The question is which of 11 silver-doped crystals has a change in volume per atom of 1.96 %, within 0.10 %. It is answered by calculating the change in volume per atom of the candidates one by one, with PET-OMAD-S in UPET. The table below gives the distance to the site's neighbours for each candidate, as obtained in earlier calculations.

\begin{tabular}{lrrr}
\hline
candidate & crystal structure & defect & mean distance to neighbours (Å) \\
\hline
Li2ZnPd4Sn & R-3m & Ag-doped, cell of 32 atoms & 2.717 \\
ScCu2 & I4/mmm & Ag-doped, cell of 27 atoms & 2.740 \\
Zr2Ir & I4/mcm & Ag-doped, cell of 24 atoms & 2.841 \\
LiBC & P6\_3/mmc & Ag-doped, cell of 54 atoms & 2.447 \\
HgCdTe2 & Cm & Ag-doped, cell of 36 atoms & 2.742 \\
ZnSnAs2 & I-42d & Ag-doped, cell of 32 atoms & 2.512 \\
La4Pb3 & I-43d & Ag-doped, cell of 28 atoms & 3.311 \\
LuInAu2 & Heusler & Ag-doped, cell of 32 atoms & 2.939 \\
CdPbSe2 & R-3m & Ag-doped, cell of 28 atoms & 2.899 \\
Cu3AsSe4 & I-42m & Ag-doped, cell of 32 atoms & 2.544 \\
IrRu & R-3m & Ag-doped, cell of 32 atoms & 2.737 \\
\hline
\end{tabular}

From earlier results it is known that, for silver-doped crystals, the change in volume per atom is mostly smaller when the distance to the site's neighbours is larger. This rule, which is limited to silver-doped crystals, is followed here.

The search is started with Ag-doped La4Pb3. Its change in volume per atom comes out as -1.02 %. The value is too low. The next candidate is therefore Ag-doped HgCdTe2, whose distance to the site's neighbours of 2.742 Å is smaller, and -0.68 % is found for it. This result is too low, so a crystal with a smaller distance to the site's neighbours is chosen next: Ag-doped LiBC, whose distance to the site's neighbours is 2.447 Å. It gives 2.33 %. The next candidate is chosen with a straight line through the last two results, which meets the target at a distance to the site's neighbours of about 2.483 Å. This is closest to Ag-doped ZnSnAs2 (2.512 Å), which gives 0.68 %. The search ends without a match. From the results obtained so far and the rule used to guide the search, the wanted crystal is expected to have a distance to the site's neighbours between 2.447 Å and 2.512 Å, but none of the untried candidates falls in that range. The closest result, 2.33 %, was obtained for Ag-doped LiBC.